We want the volume per atom of LiCdH2 (P4/mmm) to come to 10.53 Å³, give or take 0.08 Å³, by changing the pressure. Each run is a calculation with vdW-DF-cx in SIESTA. Only the following settings are available for runs: 0, 2.5, 5 and 10 GPa.

We begin at 0 GPa and obtain 11.59 Å³. Because pressure lowers the volume per atom, a result that is too high points toward 5 GPa. Running at 5 GPa, we obtain 10.57 Å³. Since this is within the tolerance, the search is finished after two runs.